Search over biaxial strain in the (001) plane for the target volume per atom of Ti2SiGe (Pmmm)

This search looks for the biaxial strain in the (001) plane at which the volume per atom of Ti2SiGe (Pmmm) comes to 14.699 Å³, within 0.008 Å³, using PBEsol in VASP 6.6.1. We can run calculations only at -1.5, -1, -0.5 and 0 %.

A first run at 0 % returns 14.858 Å³.

The value so far is too high. Since stretching a crystal usually gives it more volume, the search moves to -0.5 %, which gives 14.824 Å³.

The result moves toward the target but falls short, so we continue to -1 % and obtain 14.769 Å³.

A linear estimate from the last two runs puts the target near -1.64 %. We run at -1.5 %, the closest available setting, and obtain 14.703 Å³.

This lies within the tolerance of the target, so the search ends here.

The table below lists all runs described above in the order in which they were made.

| strain (%) | volume per atom (Å³) |
|---|---|
| 0 | 14.858 |
| -0.5 | 14.824 |
| -1 | 14.769 |
| -1.5 | 14.703 |